WSe2 (single layer): finding the biaxial strain in its plane that gives the wanted electron affinity

We want the electron affinity of WSe2 (single layer) to be 3.862 eV, give or take 0.010 eV. The setting we change is the biaxial strain in its plane. Each run is an r2SCAN calculation in GPAW 26.7.0. Pick from -0.5, 0, +0.5 and +1 %. Those are the only settings we can run.

We start at 0 %. The result is 3.691 eV.

We are below the target, but one run gives no direction. The second run, at +1 %, gives 3.863 eV.

That falls within the tolerance. We are done after two runs.